Searching among point defects in crystals that contain scandium for a target defect formation energy

Calculations with PET-OMat-S in UPET are used, one candidate at a time, to find which of 11 point defects in crystals that contain scandium has a defect formation energy of 8.43 eV to within 0.30 eV.

Values of the outward shift of the neighbours, known from earlier calculations, are collected below for all candidates.

| candidate | crystal structure | defect | mean outward shift of neighbours (Å) |
|---|---|---|---|
| YSc2InN4 | R-3m | In vacancy, cell of 31 atoms | 0.102 |
| ScPdSb | Imm2 | Pd vacancy, +0.75% biaxial strain in the (110) plane, cell of 23 atoms | -0.094 |
| Sc2InN3 | C2/m | N vacancy (next to 2 In and 4 Sc), cell of 35 atoms | 0.023 |
| YSc2N3 | P-3m1 | N vacancy (next to 6 Sc), cell of 23 atoms | 0.082 |
| ScAlN2 | P3m1 | Al vacancy, cell of 35 atoms | 0.358 |
| ScAl2N3 | P3m1 | N-on-Al antisite (site 2 of 2), cell of 24 atoms | 0.033 |
| ScIn3N4 | Pm-3m | Sc vacancy, cell of 31 atoms | 0.163 |
| Sc5InN6 | P-3m1 | Sc vacancy (site 3 of 3), cell of 47 atoms | 0.125 |
| Sc3Al2N5 | R-3m | Al-on-Sc antisite (site 2 of 2), cell of 40 atoms | -0.073 |
| ScTaGe2Te2 | P4mm | Te vacancy (5-fold site), cell of 23 atoms | 0.052 |
| KScTeS | R3m | K vacancy, cell of 27 atoms | 0.007 |

For point defects in crystals that contain scandium, earlier results indicate that a larger outward shift of the neighbours usually comes with a higher defect formation energy. The search uses this as a guide. Starting with the Al-on-Sc antisite in Sc3Al2N5, the calculation gives 1.79 eV. With the value too low, the Sc vacancy in ScIn3N4 follows, having a larger outward shift of the neighbours of 0.163 Å. It gives 8.00 eV. Since the value is too low, a crystal with a larger outward shift of the neighbours is chosen next. This is the Al vacancy in ScAlN2, with 0.358 Å, and it gives 8.39 eV. Since the result is close enough to the target of 8.43 eV, this is the crystal sought, found after three runs.